We want the volume per atom of PdPt3Si2Ge2 (Pm) to be 15.797 Å³, within 0.010 Å³. The question is which biaxial strain in the (010) plane gives this. Calculations with PET-MAD-S 1.6 in UPET answer it. The allowed settings are -0.75, 0, +0.75 and +1.5 %. We cannot run a calculation at any other setting.

We start at −0.75 %. The result is 15.642 Å³. We have a value that is too low. It is known that stretching a crystal usually gives it more volume. This points to 0 % as the next setting. That run gives 15.723 Å³.

Draw a straight line through the last two results. It meets the target near +0.69 %. We run at +0.75 %, the closest setting. The result is 15.801 Å³. That is within the tolerance, and no further run is needed.

For reference, the runs are listed below in the order in which they were made.

| strain (%) | volume per atom (Å³) |
|---|---|
| −0.75 | 15.642 |
| 0 | 15.723 |
| 0.75 | 15.801 |